**Finding the shear strain between [001] and [100] that gives MnNiPdPt (Pmmm) a target mean nearest-neighbour distance**

We ask at which shear strain between [001] and [100] the mean nearest-neighbour distance of MnNiPdPt (Pmmm) reaches 2.618 Å, within 0.003 Å, and answer with PBEsol calculations in VASP. Runs are available at 0, +1.8, +3.6 and +5.4 % and at no other setting.

A first calculation at 0 % gives 2.633 Å.
With the first run at an end setting already too high, the search continues in the one direction left open. It tries +1.8 % and obtains 2.620 Å.
That meets the target of 2.618 Å within the tolerance, and the search stops after two runs.